Task: find, among 13 crystals that contain germanium, a crystal whose band gap is 1.9 eV (tolerance 0.2 eV). Method: HSE06@PBE, program: GPAW 26.7.0, one candidate per run. The crystal structures had been relaxed with PBE beforehand. The following table lists the mean atomic mass of the candidates, which is known beforehand.

\begin{tabular}{lrr}
\hline
candidate & structure & mean atomic mass (u) \\
\hline
Ge3Sn3N8 & Imm2 & 49.01 \\
SiGeSnO6 & P2 & 35.05 \\
SiGeSn2S8 & C2 & 49.55 \\
Mg4Si2GeSnN8 & P1 & 28.55 \\
Si3GeO8 & P-4m2 & 23.74 \\
SiGeSn2O8 & P-1 & 38.84 \\
ZnGeH6 & Imma & 18.01 \\
MgGeO3 & R-3 & 28.99 \\
Cs2Ge2Br3Cl3 & P-4m2 & 75.71 \\
Ge3SnO8 & Cmmm & 38.72 \\
HfGeTe4 & Cmc2\_1 & 126.92 \\
SiGe2SnO8 & P2 & 35.00 \\
Hf3Ge3N8 & P-6 & 61.82 \\
\hline
\end{tabular}

Earlier results for crystals that contain germanium show that those with a higher mean atomic mass mostly have a smaller band gap. This guides the choice of the next candidate.

The search begins with Mg4Si2GeSnN8, which gives 3.9 eV. Since the value exceeds the target, we move to a higher mean atomic mass and take Hf3Ge3N8, whose mean atomic mass is 61.82 u. The result is 2.8 eV. To lower the result, Cs2Ge2Br3Cl3 is taken next, with a higher mean atomic mass of 75.71 u. It gives 1.6 eV. After three runs, the search stops here. The rule and the results so far place the mean atomic mass of the wanted crystal between 61.82 u and 75.71 u. No untried candidate has a mean atomic mass in that range. The closest value came from Cs2Ge2Br3Cl3, with 1.6 eV.